# Which of the crystals of space group Cmme that contain iron has the required density

We look among 9 crystals of space group Cmme that contain iron for one with a density of 8.51 g/cm³, to within 0.20 g/cm³. Each candidate is calculated separately with PBEsol in VASP 6.6.1.

Each candidate's mean atomic mass is known beforehand and appears in the table below.

| candidate | mean atomic mass (u) |
|---|---|
| Fe2Ni | 56.8 |
| MnFe | 55.4 |
| KMnFeAs2 | 59.9 |
| MnFeCo | 56.6 |
| FeCoNiW | 89.3 |
| NaMnFeAs2 | 56.7 |
| FeMo | 75.9 |
| FeCo | 57.4 |
| MnFe2 | 55.5 |

We rely on a trend seen earlier for crystals of space group Cmme that contain iron: where the mean atomic mass is higher, the density is mostly higher as well. This helps decide which candidate comes next.

First up is FeCo, with a calculated density of 8.78 g/cm³. Since the value is too high, the next choice is MnFe2, whose mean atomic mass of 55.5 u is lower. It yields 8.59 g/cm³. That result is within the tolerance, so this crystal is the one sought.